# Which of the crystals of two elements has the wanted maximum zone-centre phonon frequency without LO shift?

We search 13 crystals of two elements for a maximum zone-centre phonon frequency without LO shift of 249 cm⁻¹, within 10 cm⁻¹, using revTPSS calculations in VASP 6.6.1, one candidate after another.

For each candidate, the volume per atom was obtained in earlier calculations. The values are collected here.

```
candidate    structure  volume per atom (Å³)
CoPt         CsCl type                 13.20
CdS           wurtzite                 25.76
InAs       zinc blende                 28.65
LuTe         rock salt                 26.77
MgO          rock salt                  9.44
CaO          rock salt                 14.06
ScN          rock salt                 11.50
BeCo         CsCl type                  8.46
SiGe       zinc blende                 21.54
TiC          rock salt                 10.09
TiBe         CsCl type                 12.35
BaF2          fluorite                 20.17
AlRu         CsCl type                 13.25
```

Earlier results for crystals of two elements show that those with a larger volume per atom mostly have a lower maximum zone-centre phonon frequency without LO shift, and this guides the choice.

First, ScN is calculated, giving 327 cm⁻¹.

With the value above the target, AlRu is chosen for its larger volume per atom of 13.25 Å³. It yields 327 cm⁻¹.

That is too high, so the next candidate should have a larger volume per atom: CaO, with 14.06 Å³. It gives 304 cm⁻¹.

Since the result is too high, we pick a crystal with a larger volume per atom, namely BaF2 (20.17 Å³), and get 243 cm⁻¹.

Here the search ends, since this is the crystal we wanted.